**Search among crystals that contain gallium for a given minimum direct gap**

Among 11 crystals that contain gallium, we look for one with a minimum direct gap of 2.1 eV, to within 0.1 eV. Candidates are calculated one after another with PW91 in GPAW. The geometries come from an earlier relaxation with PBEsol. The candidates, with their known mean atomic mass:

```
candidate          mean atomic mass (u)
GaCuSe2 (I-42d)                   72.80
Al4Ga4As5P3 (Pm)                  53.40
InGaZnO4 (R3m)                    44.85
Ga2InBN4 (P3m1)                   40.14
GaCuS2 (I-42d)                    49.35
AlGaSbP (Pmm2)                    62.36
GaInAsP (Cm)                      72.61
Al2Ga2GeO8 (C2/m)                 30.31
Ga3AsP2 (P3m1)                    57.67
AlGaCu2O4 (P-3m1)                 35.97
ScGaSi2O7 (C2)                    25.71
```

In earlier results for crystals that contain gallium, the mean atomic mass and the minimum direct gap mostly move in opposite directions: a higher mean atomic mass, a smaller minimum direct gap. This trend guides the search among the candidates.

Al2Ga2GeO8 is calculated first and gives 3.1 eV. Too high. Next is a crystal with a higher mean atomic mass, namely InGaZnO4 (44.85 u), which gives 1.3 eV. A line through the last two points meets the target at a mean atomic mass of about 38.39 u. Ga2InBN4, with 40.14 u, lies closest and yields 0.9 eV. Ga2InBN4 breaks the rule of thumb: its result is further from the target. Other factors than the mean atomic mass matter here. The search continues. To raise the result, AlGaCu2O4 is taken next, with a lower mean atomic mass of 35.97 u. It gives 2.2 eV. This crystal meets the target 2.1 eV within the tolerance, so it is the one sought. The search ends after four runs.